To find out at which biaxial strain in the (010) plane the volume per atom of GeSn (Imm2) equals 30.8 Å³ within 0.1 Å³, a series of PBE runs was made in the unnamed plane-wave code. Runs exist for -1, 0, +1 and +2 % and for no other settings.

At 0 %, the first result is 30.1 Å³. The value so far is too low. Since stretching a crystal usually gives it more volume, the next setting to try is +1 %, which gives 30.5 Å³. A straight line through the last two runs reaches the target at about +1.8 %. The nearest available setting is +2 %, which gives 30.8 Å³. The run at +2 % gives 30.8 Å³, close enough to 30.8 Å³. That took three runs in total.